## Biaxial strain in the (0001) plane as a control on the band gap of Li2TaNbO6 (R3)

Using PBEsol in VASP, we searched for the biaxial strain in the (0001) plane giving a band gap of 3.45 eV for Li2TaNbO6 (R3), to within 0.01 eV. The search was limited to the settings for which runs were possible, namely -2, -1, 0, +1 and +2 %.

Starting at −1 %, we obtained 3.50 eV.

The result exceeded the target. To find the direction, a second run followed at 0 %, which gave 3.48 eV.

The change was in the right direction but too small, so we went on to +1 %, which gave 3.45 eV.

That result lay close enough to the target of 3.45 eV, so no further runs were made.